## On the biaxial strain in the (001) plane required for a specified density in WMoTe4 (Pmn2_1)

At which biaxial strain in the (001) plane does the density of WMoTe4 (Pmn2_1) come to 8.946 g/cm³, within a tolerance of 0.006 g/cm³? Calculations with PBE+D3(BJ), carried out in VASP, are used to answer this. Runs were possible at -1, -0.5, 0 and +0.5 % only, and the discussion below is confined to these settings.

Beginning at 0 %, the first run returns 8.934 g/cm³. At -1 %, the calculation gives 8.985 g/cm³. This setting was selected because the preceding value was too low and because stretching a crystal usually lowers its density. The results at -1 % and 0 % lie on either side of the target. Accordingly, -0.5 % is calculated next, giving 8.966 g/cm³. Although the target of 8.946 g/cm³ falls between the results obtained for -0.5 % and 0 %, which are neighbouring settings, neither result lies within the tolerance. Of the two, 0 % comes closest, giving 8.934 g/cm³. A straight line drawn between the two results would meet the target at roughly -0.19 %.

The table that follows records each run in turn, from the first to the last.

```
strain (%)  density (g/cm³)
0                     8.934
-1                    8.985
-0.5                  8.966
```